Finding the strain along [010] under uniaxial stress at which WMo3 (Cmmm) reaches a target minimum optical phonon frequency

Which strain along [010] under uniaxial stress gives WMo3 (Cmmm) a minimum optical phonon frequency of 101.4 cm⁻¹, within 0.4 cm⁻¹? Runs with PBEsol in GPAW 26.7.0 are carried out until this is settled. The setup permits calculations at -4.5, -3, -1.5 and 0 %, and no other values can be chosen.

We begin at 0 % and obtain 104.2 cm⁻¹. An initial value above the target, obtained at the limit of the range, left settings on only one side to try. Next was -3 %: 98.3 cm⁻¹. A linear estimate from the last two runs places the target near -1.4 %. We therefore run at -1.5 %, the closest setting available, and obtain 101.2 cm⁻¹. This result lies within the tolerance of the target, and the search ends here.